**Screening crystals that contain zinc by formation energy**

Among 11 crystals that contain zinc, one with a formation energy of -1.4283 eV/atom is sought, within 0.0600 eV/atom. The candidates are calculated one by one with PBE in VASP 6.6.1.

Earlier calculations give the mean nearest-neighbour distance for every candidate. They are listed here.

| candidate | structure | mean nearest-neighbour distance (Å) |
|---|---|---|
| Zn4GaHgOs2 | R-3m | 2.65 |
| ZnSiCl6 | R-3 | 2.28 |
| MgZn2CdTe3Se | Pm | 2.64 |
| MnZn6O8 | Fm-3m | 2.05 |
| Zn2Be2SeS3 | P3m1 | 2.21 |
| ZnAl2Se4 | Aem2 | 2.41 |
| HfTaZnPt | P4mm | 2.82 |
| ZnCdO2 | Cm | 2.06 |
| ZnSnS2 | P4/mmm | 2.88 |
| Mg4Zn4Te7Se | Pm | 2.68 |
| MgZn3Cd2O6 | P3m1 | 2.02 |

For crystals that contain zinc, earlier data link mean nearest-neighbour distance and formation energy. A larger mean nearest-neighbour distance mostly comes with a higher formation energy. The search follows this link.

The first crystal tried is ZnAl2Se4, with a formation energy of -0.8185 eV/atom.

The value exceeds the target. The search moves to a smaller mean nearest-neighbour distance. ZnCdO2 has 2.06 Å and gives -1.1963 eV/atom.

This lies above the target. Next is MgZn3Cd2O6, whose mean nearest-neighbour distance is smaller, at 2.02 Å. Its result is -1.4589 eV/atom.

This matches the target of -1.4283 eV/atom within the tolerance. The search ends with this crystal.